**Mean nearest-neighbour distance of ZnSe (zinc blende) as a function of biaxial strain in the (001) plane**

Runs with r2SCAN+D3(BJ) in VASP 6.6.1 are used to find the biaxial strain in the (001) plane at which ZnSe (zinc blende) reaches a mean nearest-neighbour distance of 2.436 Å. A deviation of up to 0.001 Å is accepted. We can run at -1.5, -0.75, 0, +0.75 and +1.5 %. No other settings are possible.

We start at +0.75 %. The result is 2.446 Å. The current value is too high. The next setting follows from physics, because stretching a crystal usually moves its atoms apart. We choose −0.75 %. It yields 2.436 Å. The result lies within the tolerance. No further runs are needed.